Finding a chosen volume per atom in one of the crystals that contain chromium

Goal: find among 12 crystals that contain chromium one with a volume per atom of 11.001 Å³ within 0.500 Å³. Candidates are calculated one after another using LDA in CP2K. Each candidate's mean atomic mass is known in advance:

```
candidate          mean atomic mass (u)
Cr4AlGaC2 (P-6m2)                  41.1
ZrCr2MoN4 (P3m1)                   43.4
Cr2AlC (P6_3/mmc)                  35.7
CrSBr (Pmmn)                       54.7
CrSiTe3 (R-3)                      92.6
Cr3Si (Pm-3n)                      46.0
CrBrO (Pmmn)                       49.3
Cr3B4 (Immm)                       28.5
CrNiB8 (C2/m)                      19.7
Cr3GaB4 (Pmmm)                     33.6
Cr3AlN (Pm-3m)                     39.4
CrCuIN (R3m)                       64.1
```

The search relies on earlier results for crystals that contain chromium. In these, the volume per atom is mostly larger where the mean atomic mass is higher.

1. Cr2AlC is calculated first. It gives 10.469 Å³.
2. Too low. So the next pick has a higher mean atomic mass. Cr3AlN, with 39.4 u, gives 10.533 Å³.

Target met by Cr3AlN: 10.533 Å³. Runs made: two runs.